Our aim was to find a candidate among 8 gallium-doped crystals that contain oxygen with a change in volume per atom within 0.08 % of 0.97 %. The calculations were done one crystal at a time in SevenNet 0.13.0 with SevenNet-0. Earlier calculations give us the distance to the site's neighbours of each candidate, listed in the following table.

| candidate | crystal structure | defect | mean distance to neighbours (Å) |
|---|---|---|---|
| BaSnO3 | cubic perovskite | Ga-doped, cell of 40 atoms | 2.064 |
| BiFeO3 | R3c | Ga-doped, cell of 40 atoms | 2.044 |
| InCuO2 | R-3m | Ga-doped, cell of 28 atoms | 2.045 |
| AlCuO2 | P6_3/mmc | Ga-doped, −1% biaxial strain in the (0001) plane, cell of 32 atoms | 1.965 |
| ZrSiO4 | F-43m | Ga-doped, cell of 24 atoms | 1.827 |
| Zn2SiO4 | I-42d | Ga-doped, cell of 28 atoms | 1.917 |
| In2CdO4 | spinel | Ga-doped, cell of 56 atoms | 2.065 |
| Zn2SiSnO6 | R3 | Ga-doped, cell of 40 atoms | 2.067 |

To pick candidates, we used a trend from earlier results for gallium-doped crystals that contain oxygen. There, a larger distance to the site's neighbours mostly comes with a smaller change in volume per atom. First we calculated Ga-doped In2CdO4: -1.13 %. That falls short of the target. Moving to a smaller distance to the site's neighbours, we tried Ga-doped Zn2SiO4 at 1.917 Å, which gives 0.21 %. A linear estimate based on the last two results gives a distance to the site's neighbours of about 1.833 Å. Of the remaining crystals, Ga-doped ZrSiO4 is closest at 1.827 Å, and its result is 4.83 %. That is where we had to stop. Our results and the search rule point to a distance to the site's neighbours somewhere between 1.827 Å and 1.917 Å, and none of the candidates left on the list sits in that range. Ga-doped Zn2SiO4 came closest, with 0.21 %.